Finding the biaxial strain in the (0001) plane that gives YScGaN3 (P3m1) a chosen mean nearest-neighbour distance

For YScGaN3 (P3m1), I searched for the biaxial strain in the (0001) plane that gives a mean nearest-neighbour distance of 2.243 Å within 0.002 Å, using calculations with PET-MAD-S 1.6 in UPET 0.3.1. The settings available to me were -2.25, -1.5, -0.75 and 0 %, and no others.

I started at 0 % and got 2.246 Å. The value so far was too high. Since stretching a crystal usually moves its atoms apart, I moved to −0.75 %, which gave 2.237 Å. Neither −0.75 % nor 0 % gives a result within the tolerance of the target, although the target of 2.243 Å lies between their results and the two settings are neighbours. The best I could get was 2.246 Å with 0 %. A straight line between the two results reaches the target at roughly −0.25 %.